Among 8 films with (0001) faces that contain titanium, which one has a surface energy of 2.13 J/m² to within 0.05 J/m²? I find out by calculating candidates one by one with PBEsol, in the unnamed code. Earlier calculations give the following values of mean nearest-neighbour distance for the candidates.

| candidate | crystal structure | film | mean nearest-neighbour distance (Å) |
|---|---|---|---|
| MgTiO3(0001) | R-3 | 18.5 Å | 1.89 |
| Ti2O3(0001) | R-3c | 9.3 Å | 1.93 |
| TiFeO3(0001) | R-3 | 9.2 Å | 1.89 |
| Ti(0001) | hcp | 11.5 Å | 2.74 |
| TiZnO3(0001) | R-3 | 13.8 Å | 1.89 |
| TiNiO3(0001) | R-3 | 13.6 Å | 1.88 |
| Ti3Ga(0001) | P6_3/mmc | 11.5 Å | 2.74 |
| Ti4Al3(0001) | P6_3/m | 4.5 Å | 2.74 |

I choose candidates with the help of earlier results for films with (0001) faces that contain titanium: in these, the mean nearest-neighbour distance and the surface energy mostly rise together, so a larger mean nearest-neighbour distance points to a higher surface energy.

1. The first candidate is TiFeO3(0001), and its surface energy comes out as 0.89 J/m².
2. The value falls short of the target. Next comes Ti(0001), with a larger mean nearest-neighbour distance of 2.74 Å, and it gives 2.15 J/m².

So this is the crystal the search was meant to find.